Calculations with HSE06@PBE, carried out in GPAW for one candidate after another, are used to find which of 11 crystals of space group Cmc2_1 has a band gap of 1.9 eV within 0.1 eV. Relaxation of the crystal structures had been carried out with PBEsol before the present calculations. For every candidate the mean atomic mass is known in advance. The values are given below.

| candidate | mean atomic mass (u) |
|---|---|
| Ba2YInSe5 | 97 |
| TaAlO4 | 45 |
| CsKS3 | 54 |
| Ge3N2O3 | 37 |
| RbNaS3 | 41 |
| YInPb2Se5 | 113 |
| K2Se3 | 63 |
| AlB2N3 | 15 |
| Si3N2O3 | 20 |
| BaCa2As2 | 73 |
| CsRbS3 | 63 |

Among crystals of space group Cmc2_1, a higher mean atomic mass has mostly gone together with a smaller band gap in earlier results, and the search makes use of this.

1. For AlB2N3, the first candidate, the calculation gives 6.3 eV.
2. This is too high, so a crystal with a higher mean atomic mass comes next: Ba2YInSe5, with 97 u. It gives 1.9 eV.

This crystal is the one sought, and the search ends after two runs.